Among 14 crystals of space group I-4m2, we looked for a mean nearest-neighbour distance of 2.545 Å, within 0.050 Å. The mean nearest-neighbour distance was computed with PBE in GPAW for one candidate at a time. The table gives the mean atomic mass, known beforehand for all candidates.

```
candidate,mean atomic mass (u)
K3NaCu4Mo4N8,44.52
SrAlGa3,64.75
ZrHfSiGeO8,41.54
Sc2GeSe4,68.35
BeCd2Te2Se,94.67
MnFePd2,80.91
SnPb,162.95
ZrHfTiSiO8,39.47
ZrPdRuSi2,70.98
NbVO4,34.64
Sc2GeTe2Se2,82.24
Sc2GeS4,41.54
VWMo2Si8,54.28
GaGeBiTe4,123.10
```

Earlier results for crystals of space group I-4m2 show that those with a higher mean atomic mass mostly have a larger mean nearest-neighbour distance. We used this to guide the choice. We began with ZrHfTiSiO8, which gives 1.799 Å. To raise the result, we chose BeCd2Te2Se, whose mean atomic mass is higher (94.67 u). This gives 2.596 Å. A linear estimate places the target near a mean atomic mass of 91.14 u. The closest remaining candidate is Sc2GeTe2Se2, with 82.24 u, which gives 2.783 Å. Sc2GeTe2Se2 does not follow the rule of thumb, since its result lies further from the target. The mean atomic mass is not the only factor. To lower the result, we chose SrAlGa3, whose mean atomic mass is lower (64.75 u). This gives 2.774 Å. The value is too high. The next candidate, K3NaCu4Mo4N8, has a lower mean atomic mass of 44.52 u and gives 2.158 Å. The linear estimate for the mean atomic mass is 57.23 u. Among those left, VWMo2Si8 is closest, at 54.28 u. Its value is 2.589 Å. The result lies within the tolerance. This crystal is the one sought for a target of 2.545 Å, found after six runs.